Finding a crystal with the wanted band gap among crystals that contain selenium

The goal is a band gap of 1.2 eV, within 0.1 eV, among 13 crystals that contain selenium. We calculate candidates one by one with PBE+D3(BJ) in Quantum ESPRESSO. We take the structures from an earlier relaxation with PBE.

For each candidate we already know the mean atomic mass, as listed below.

| candidate | mean atomic mass (u) |
|---|---|
| Al2GaInSe6 (R3) | 71 |
| Na2Bi2SeS3 (Imm2) | 80 |
| Cd3HgSe2S2 (Pmm2) | 95 |
| Cd5Te2SeS2 (I-4m2) | 96 |
| TlBiSeS (P4/mmm) | 131 |
| CuSe2 (Pnnm) | 74 |
| Mg2Zn2SeS3 (P3m1) | 44 |
| Zn7Se5S2 (R3m) | 65 |
| CuSbSe2 (Pnma) | 86 |
| TlBiSeO (P4/mmm) | 127 |
| Mg3Zn2Cd3Se3S5 (Cm) | 59 |
| Cd4TeSeS2 (Pm) | 90 |
| AlGaIn2Se6 (Cm) | 80 |

Among crystals that contain selenium, a higher mean atomic mass mostly goes with a smaller band gap, according to earlier results. This guides which candidate we try.

First comes AlGaIn2Se6, with a result of 0.5 eV. Since the value is too low, we try Mg3Zn2Cd3Se3S5, which has a lower mean atomic mass (59 u). It gives 1.6 eV. Fitting a straight line to the last two results gives about 67 u for the mean atomic mass. The closest candidate left is Zn7Se5S2 (65 u), which yields 1.2 eV. So this crystal is the one we look for, found after three runs.